## Matching a wanted maximum zone-centre phonon frequency without LO shift across crystals of space group P3m1

Target: a maximum zone-centre phonon frequency without LO shift of 247.4 cm⁻¹ within 20.0 cm⁻¹, among 14 crystals of space group P3m1. Each candidate is calculated in turn with PET-MAD-S 1.6 in UPET 0.3.1.

From previous calculations, the candidates have the following bulk moduli:

| candidate | bulk modulus (GPa) |
|---|---|
| TaVSi | 166 |
| MgHgS2 | 56 |
| Al2Ga3BiN6 | 166 |
| SiGeSn2 | 54 |
| Ge4SnPb3 | 47 |
| Zn2Hg2SeS3 | 60 |
| Ga2InB3N6 | 227 |
| TiAl2Cu | 95 |
| Al5In3P8 | 75 |
| Ta3VC2 | 231 |
| HgGeN2 | 129 |
| ZnHgTeSe | 47 |
| MgZn2Hg3S6 | 61 |
| Al3GaIn2N6 | 179 |

For crystals of space group P3m1, earlier results link a higher bulk modulus mostly to a higher maximum zone-centre phonon frequency without LO shift. The choice of candidates follows this. Candidate 1 is Zn2Hg2SeS3, with a maximum zone-centre phonon frequency without LO shift of 315.0 cm⁻¹. The value is above the target, so the next candidate has a lower bulk modulus. This is Ge4SnPb3 (47 GPa), which gives 242.2 cm⁻¹. Close enough to 247.4 cm⁻¹, so this is the crystal sought.